### Locating a target electronic permittivity within crystals of space group Pnma

Among 9 crystals of space group Pnma, one with an electronic permittivity of 3.174, within 0.080, is sought. The electronic permittivity is calculated for one candidate at a time at the r2SCAN level with the unnamed code.

Values of the band gap from earlier calculations are given below for all candidates.

```
candidate,band gap (eV)
CaCl2,5.68
LaYSe3,2.22
ThO2,4.02
CsPbBr3,3.28
Lu3NbO7,3.24
La3NbO7,3.46
LuTa3O9,3.23
MgH2,2.47
BaF2,7.75
```

Among crystals of space group Pnma, a lower electronic permittivity has mostly been found together with a larger band gap in earlier work. The selection is guided accordingly.

For LaYSe3, chosen as the starting candidate, the electronic permittivity is found to be 7.041. As the result is too high, CaCl2 is calculated next, its band gap of 5.68 eV being larger. It yields 3.171. The target of 3.174 is thus met by this crystal, and no further candidates were examined.